The question here is at which biaxial strain in the (010) plane the volume per atom of AlIn4As4P (Cm) reaches 25.983 Å³, within 0.060 Å³, and we answer it with PBEsol calculations in VASP 6.6.1. Only the settings -3, -2, -1 and 0 % are available for runs, so the search is limited to these.

At 0 %, the first calculation yields 26.432 Å³. Our current value is too high. Physics points the way here: stretching a crystal usually gives it more volume. Following that, we moved to −1 % and obtained 26.096 Å³.

The change was in the right direction but not large enough, so the next run at −2 % goes further and gives 25.774 Å³. We have to stop here without a match. The settings −2 % and −1 % sit next to each other, and their results bracket the target of 25.983 Å³, but both miss it by more than the tolerance allows. The better one is −1 %, at 26.096 Å³, and a straight line between them crosses the target near −1.4 %.